### Choosing the biaxial strain in the (10-10) plane for MgZn4O5 (R3m) to reach a set in-plane stress

For MgZn4O5 (R3m), the aim is an in-plane stress of 3.727 GPa within 0.400 GPa. The biaxial strain in the (10-10) plane is varied, and each setting is calculated with MACE-MPA-0 in MACE 0.3.16. We were able to run the calculations at -2, -1, +1 and +2 %, and at no other settings.

A first calculation at −2 % gives a value of −3.744 GPa. Because more stretching needs more tensile stress, a result that is too low tells us which side of the range to try next. We therefore choose +1 % and obtain 1.861 GPa. A straight line through the last two runs reaches the target at about +2.0 %. The nearest available setting is +2 %, which gives 3.628 GPa. This is within the tolerance of the target, so the search ends here.